The question is which of 14 crystals that contain oxygen has a mean nearest-neighbour distance of 1.8978 Å, within 0.0200 Å. The mean nearest-neighbour distance is calculated for one candidate at a time with AM05 in SIESTA. Known values of the mean atomic mass for the candidates are as follows.

| candidate | structure | mean atomic mass (u) |
|---|---|---|
| Ti2O3 | R-3c | 29 |
| Sc2O3 | R-3c | 28 |
| MgCd3O4 | P3m1 | 53 |
| NbSiO4 | Cmmm | 31 |
| SiGeSn2O8 | Cmm2 | 39 |
| Ba3GeO | Pm-3m | 100 |
| ZnCdCu2O4 | P4/mmm | 46 |
| Zn2GeO4 | I-42m | 38 |
| Sr2TaRuO6 | P4/mmm | 55 |
| SiGePb2O8 | Pm | 54 |
| Cs2PNO6 | Pm | 41 |
| Zn2SeO | P-4m2 | 56 |
| ZnCdO2 | P-4m2 | 52 |
| SrSnO3 | cubic perovskite | 51 |

In earlier results for crystals that contain oxygen, the mean atomic mass and the mean nearest-neighbour distance mostly rise together, a higher mean atomic mass corresponding to a larger mean nearest-neighbour distance. This trend directs the search.

The first candidate is MgCd3O4, whose mean nearest-neighbour distance comes out as 2.1199 Å. This is too high, so a crystal with a lower mean atomic mass is taken next: SiGeSn2O8, with a mean atomic mass of 39 u. It gives 1.8873 Å. This crystal is therefore the one sought, and the search ends.